This entry searches 12 crystals with the Heusler structure for a lattice parameter a of 5.74 Å within 0.03 Å. Each candidate is calculated in turn with PBEsol in CP2K.

The candidates and their mean atomic masses, known in advance:

```
candidate  mean atomic mass (u)
LuZrRu2                   117.1
LiIn2Pt                   107.9
ZrAlCu2                    61.3
LiAl2Pt                    64.0
AlCuRu2                    73.2
ZrAlNi2                    58.9
LiPd2Pb                   106.7
AlFe2W                     80.6
ScInPd2                    93.2
LiPd2Sn                    84.6
VAlNi2                     48.8
MnNi2Si                    50.1
```

Among crystals with the Heusler structure, a higher mean atomic mass has mostly gone with a larger lattice parameter a in earlier results. The choice of the next candidate relies on this, within crystals with the Heusler structure only.

The search begins with ScInPd2, whose lattice parameter a comes out at 6.50 Å. This is too high, so a crystal with a lower mean atomic mass is next: VAlNi2, with 48.8 u. It gives 5.74 Å. With this result the crystal meets the target of 5.74 Å, after two runs in all.